**Search over thickness of a film with (110) faces for a target ionisation energy of InP (zinc blende)**

Target: an ionisation energy of 5.188 eV for InP (zinc blende), within 0.006 eV. Parameter: thickness of a film with (110) faces. Method: PBE in VASP. Only the settings 4.2, 8.4, 12.6 and 16.9 Å can be run.

The search starts at 16.9 Å, with a result of 5.174 eV.

Because the first run was made at an end setting and gave a value below the target, the search can continue on one side only. The next run uses 12.6 Å and gives 5.190 eV.

The result is within the tolerance, so no further runs are needed. Total: two runs.